The minimum direct gap of Al3Ga4As6P (R3m) as a function of pressure

The aim is to find the pressure at which the minimum direct gap of Al3Ga4As6P (R3m) reaches 1.10 eV, within 0.02 eV. This is determined by a series of PBEsol calculations in VASP. Within this study, a crystal can be evaluated at 0, 1.5, 3 and 6 GPa only.

The first run, at 3 GPa, gives 0.96 eV. As the result falls short of the target and its dependence on the setting is not yet known, a second point is taken at 1.5 GPa, which gives 0.87 eV. According to a linear estimate based on the last two runs, the target should be met at about 5.3 GPa. At 6 GPa, the nearest setting that can be used, the result is 1.10 eV. The result lies within the tolerance, so the search is concluded.